Among 12 crystals that contain tin, the one with a minimum direct gap of 0.71 eV, within 0.10 eV, is sought. The minimum direct gap is calculated for one candidate at a time, with HSE06@PBE in GPAW 26.7.0. The crystal structures were relaxed beforehand with PBEsol. This is a different method.

The candidates are listed below, with their known mean atomic mass.

| candidate | mean atomic mass (u) |
|---|---|
| Zr3Sn3N8 (R-3m) | 52.99 |
| SrZr2SnO6 (Amm2) | 48.48 |
| Si5Sn3 (P-4m2) | 62.07 |
| Si2GeSnO8 (P1) | 31.29 |
| WSnO5 (I4mm) | 54.65 |
| SiGeSn2O8 (Cmm2) | 38.84 |
| HfSn3O8 (P2) | 55.22 |
| HfSnO4 (P4/mmm) | 60.20 |
| Hf4Si2GeSnO16 (P-4m2) | 50.73 |
| Ge3SnO8 (Immm) | 38.72 |
| GeSnO2 (P2_1/m) | 55.83 |
| SnO2 (P6_322) | 50.24 |

Earlier results are available for crystals that contain tin. They show that those with a higher mean atomic mass mostly have a smaller minimum direct gap, and the candidates are chosen accordingly. For Zr3Sn3N8, taken first, a minimum direct gap of 2.97 eV is found. The result is too high. A higher mean atomic mass is therefore sought. Si5Sn3 is chosen (62.07 u), and it gives 0.70 eV. This is the crystal that was looked for, and the search ends.